Our question: among 13 crystals that contain magnesium, which one has a band gap of 2.853 eV, to within 0.100 eV? Each candidate is calculated separately with TASK in GPAW 26.7.0. The structures used here were relaxed beforehand with r2SCAN, another method.

We already have the mean atomic mass for all the candidates, as listed here.

| candidate | structure | mean atomic mass (u) |
|---|---|---|
| Mg2Zn2SeS3 | Pmm2 | 44.32 |
| MgGeN2 | R-3m | 31.24 |
| Mg2AgSb | Heusler | 69.56 |
| Mg2GeSnO6 | R3 | 33.59 |
| Mg3ZnGe2O8 | R-3m | 29.40 |
| K2Mg2SbP | P4mm | 46.59 |
| CaMgO2 | Pmmn | 24.10 |
| Ba3MgO4 | Pm-3m | 62.54 |
| Mg4Te3Se | P-4m2 | 69.87 |
| MgZn5Te5S | P3m1 | 85.11 |
| Mg2TeSe | P3m1 | 63.80 |
| CaMgSi2P4 | I-4 | 30.56 |
| MgHg3S4 | Pm | 94.29 |

Earlier results tell us something helpful about crystals that contain magnesium: those with a higher mean atomic mass mostly have a smaller band gap. We let this guide the search.

1. To begin, we take Mg3ZnGe2O8, which gives 4.164 eV.
2. Too high. The next candidate should have a higher mean atomic mass, so we take K2Mg2SbP, at 46.59 u, and get 2.819 eV.

This crystal matches the target closely enough, and the search is complete.